Screening crystals that contain aluminium for a target elastic constant C44

Using SevenNet 0.13.0 with SevenNet-l3i5, the workflow calculates the elastic constant C44 of 13 crystals that contain aluminium one by one until it finds a value of 17 GPa, within 3 GPa.

For each candidate, the volume per atom is known from previous calculations. The values are as follows.

```
candidate    structure  volume per atom (Å³)
AlNO4           P3_221                 10.70
AlCo2Ag2P         P3m1                 14.68
TaAlPb2O6       P4/mmm                 12.59
Al3InP2N2          R3m                 16.24
AlGaS3             R-3                 18.10
Al3Te2S          P-3m1                 21.81
Al2Ga4As3P3       P3m1                 22.18
V6AlP             Pm-3                 12.95
Ti3Al2Mo3C4       P3m1                 12.58
Sr5AlIn4        P4/mmm                 33.09
Al5GaN6             R3                 10.80
Ba2TaAlO6       P4/mmm                 13.30
Zr3Hf3AlGe         R-3                 20.17
```

Since, among crystals that contain aluminium, the elastic constant C44 has mostly been lower where the volume per atom is larger, the workflow takes this into account when choosing the next candidate.

Beginning with AlCo2Ag2P, the workflow obtains an elastic constant C44 of 27 GPa. Since the result lies above the target, a crystal with a larger volume per atom is taken next: Al3InP2N2, at 16.24 Å³, which gives 28 GPa. The result for Al3InP2N2 moved away from the target, against the rule of thumb, which shows that volume per atom is not all that matters. The search continues. With the last result too high, AlGaS3 is chosen next for its larger volume per atom of 18.10 Å³. Its calculation gives 18 GPa. This crystal satisfies the target within the tolerance, which ends the search after three runs.